**Finding the pressure that gives ZnCdSe2 (P3m1) a chosen lattice parameter a**

The lattice parameter a of ZnCdSe2 (P3m1) should come to 4.0750 Å, within 0.0060 Å. The question is which pressure achieves this. Runs with Stillinger-Weber in LAMMPS 22 Jul 2025 are used to find out. The search is limited to 0, 2, 4 and 6 GPa. Runs cannot be made at any other setting.

At 0 GPa, the first calculation gives 4.1470 Å. So far the result is too high. Since pressure usually shortens the lattice parameters, the search moves to 4 GPa. That run gives 4.0709 Å. This is within the tolerance. The search ends.